# A set volume per atom sought among crystals of space group P3m1

Calculations with PBEsol in GPAW were run on 12 crystals of space group P3m1, one at a time, to find one whose volume per atom reached 15.1 Å³ within 0.8 Å³.

The mean atomic mass of each candidate was already known:

<table>
<tr><th>candidate</th><th>mean atomic mass (u)</th></tr>
<tr><td>Ti2Si3C5</td><td>24.0</td></tr>
<tr><td>NbSiGeC</td><td>51.4</td></tr>
<tr><td>Mn2TeSe</td><td>79.1</td></tr>
<tr><td>CdHgTeSe</td><td>129.9</td></tr>
<tr><td>CaPb2BiAs</td><td>147.7</td></tr>
<tr><td>ZrHfWC3</td><td>81.6</td></tr>
<tr><td>LaAgSeO</td><td>85.4</td></tr>
<tr><td>CdPbTe2</td><td>143.7</td></tr>
<tr><td>Ta3Ga2Mo3C4</td><td>84.8</td></tr>
<tr><td>ZrWC2</td><td>74.8</td></tr>
<tr><td>Ti2NbVCr2N6</td><td>35.6</td></tr>
<tr><td>Al6CoNiRu</td><td>42.3</td></tr>
</table>

Previous results for crystals of space group P3m1 had shown that the volume per atom was mostly larger where the mean atomic mass was higher. This was used to pick candidates.

First candidate: Mn2TeSe. Its volume per atom came out as 27.3 Å³. The last result was above the target. Next was Ti2Si3C5, chosen for its lower mean atomic mass of 24.0 u, and it gave 11.4 Å³. A linear estimate gave a mean atomic mass of about 36.8 u for the target. Among the remaining crystals, Ti2NbVCr2N6 (35.6 u) came nearest. It gave 9.1 Å³. Contrary to the guide, Ti2NbVCr2N6 gave a result further from the target, which showed that the mean atomic mass was not all that counted. Search continued. Result too low. Moved to a higher mean atomic mass with NbSiGeC (51.4 u): 16.1 Å³. Linear estimate from the last two results: target at a mean atomic mass of about 49.1 u. Closest remaining candidate was Al6CoNiRu (42.3 u). Result: 15.4 Å³. The value fell within the tolerance, so the search ended with this crystal.